We want the biaxial strain in the (110) plane at which GeSn (zinc blende) has a mean nearest-neighbour distance of 2.652 Å. A deviation of up to 0.002 Å is acceptable. The calculations use PET-MAD-S 1.6 in UPET. The calculations are limited to the settings -2.25, -1.5, -0.75 and 0 %.

A first calculation at −2.25 % yields 2.627 Å. We have a value that is too low. It is known that stretching a crystal usually moves its atoms apart. That points the search toward −0.75 %. With −0.75 % we obtain 2.651 Å. The tolerance is met. The search took two runs.